# Which of the crystals that contain samarium meets a set maximum atomic spin moment

Among 12 crystals that contain samarium, one with a maximum atomic spin moment of 5.35 μB, within 0.02 μB, was sought. Candidates were calculated one after another with PBEsol in VASP 6.6.1. Earlier calculations had already given the mean nearest-neighbour distance for every candidate. These values are shown in the table.

| candidate | mean nearest-neighbour distance (Å) |
|---|---|
| LaSm (CsCl type) | 3.53 |
| LiSmO2 (P6_3/mmc) | 1.92 |
| SmCrGe3 (P6_3/mmc) | 2.57 |
| SmClO (P4/nmm) | 2.54 |
| SmVO3 (cubic perovskite) | 2.06 |
| NaSmO2 (P6_3/mmc) | 2.19 |
| Sm2TeO2 (I4/mmm) | 2.51 |
| SmAgO2 (P6_3/mmc) | 2.09 |
| KSmO2 (P6_3/mmc) | 2.36 |
| NaSmNi4Si2 (P-6m2) | 2.44 |
| SmFeNiSn2 (I-4m2) | 2.68 |
| SmBi (rock salt) | 3.22 |

The search drew on earlier results for crystals that contain samarium, in which a larger mean nearest-neighbour distance mostly coincided with a larger maximum atomic spin moment.

1. For LaSm, the first candidate, the result was 5.63 μB.
2. Since the value exceeded the target, SmFeNiSn2 was chosen for its smaller mean nearest-neighbour distance of 2.68 Å. Its result was 5.44 μB.
3. From the last two points, a straight line gave about 2.28 Å for the mean nearest-neighbour distance at the target. KSmO2, with 2.36 Å, was nearest among those left and gave 4.99 μB.
4. The last two results, joined by a straight line, pointed to a mean nearest-neighbour distance of about 2.62 Å. Among the remaining crystals, SmCrGe3 was closest at 2.57 Å, giving 5.36 μB.

It matched 5.35 μB within the tolerance, which identified it as the crystal looked for. The search took four runs.